The question is which of these 14 crystals that contain silver has a Fermi velocity of 10.8 ×10⁵ m/s, within 0.4 ×10⁵ m/s. The Fermi velocity is calculated with PBEsol in GPAW, one candidate at a time.

Earlier calculations give the mean nearest-neighbour distance for every candidate, listed below.

```json
[
  {"candidate": "Cu2AgSn (P3m1)", "mean nearest-neighbour distance (Å)": 2.586},
  {"candidate": "LiCdAg2 (Heusler)", "mean nearest-neighbour distance (Å)": 2.797},
  {"candidate": "In3Ag (I4/mmm)", "mean nearest-neighbour distance (Å)": 3.153},
  {"candidate": "Ag3Au (Cu3Au type)", "mean nearest-neighbour distance (Å)": 2.872},
  {"candidate": "CdAg2Sn (F-43m)", "mean nearest-neighbour distance (Å)": 2.951},
  {"candidate": "AlAg (NiAs type)", "mean nearest-neighbour distance (Å)": 2.771},
  {"candidate": "TiCu2Ag (I-4m2)", "mean nearest-neighbour distance (Å)": 2.670},
  {"candidate": "NbAg (WC type)", "mean nearest-neighbour distance (Å)": 2.811},
  {"candidate": "CdAg2 (I4/mmm)", "mean nearest-neighbour distance (Å)": 2.836},
  {"candidate": "Co2Ag (P4/mmm)", "mean nearest-neighbour distance (Å)": 2.511},
  {"candidate": "In2CuAg (P3m1)", "mean nearest-neighbour distance (Å)": 2.727},
  {"candidate": "InAg (Imma)", "mean nearest-neighbour distance (Å)": 2.861},
  {"candidate": "InAg (CsCl type)", "mean nearest-neighbour distance (Å)": 2.957},
  {"candidate": "CrFeCoAg (F-43m)", "mean nearest-neighbour distance (Å)": 2.578}
]
```

Among crystals that contain silver, a larger mean nearest-neighbour distance has mostly gone with a higher Fermi velocity in earlier results, so the next candidate is chosen accordingly.

The search begins with Co2Ag, which gives 2.3 ×10⁵ m/s.

The result is below the target, so I moved to a crystal with a larger mean nearest-neighbour distance, namely Ag3Au at 2.872 Å. It gives 10.7 ×10⁵ m/s.

With this result inside the tolerance, the search is complete after two runs.